Which biaxial strain in the (0001) plane gives MoTe2 (P6_3/mmc) an in-plane stress of 3.571 GPa within 0.400 GPa? Runs with optB88-vdW in CP2K answer this. The available settings are limited to -3, -1.5, +1.5 and +3 %.

First run at −3 % gives −4.763 GPa. −1.5 % comes next, because the value is too low and more stretching needs more tensile stress. It yields −2.265 GPa. The last two runs, joined by a straight line, put the target near +2.0 %. At +1.5 %, the closest setting available: 2.013 GPa. By a straight line through the last two runs, the target lies at about +2.6 %. Run at +3 %, the nearest available: 3.849 GPa. That matches 3.571 GPa within tolerance, and the search stops here, after four runs.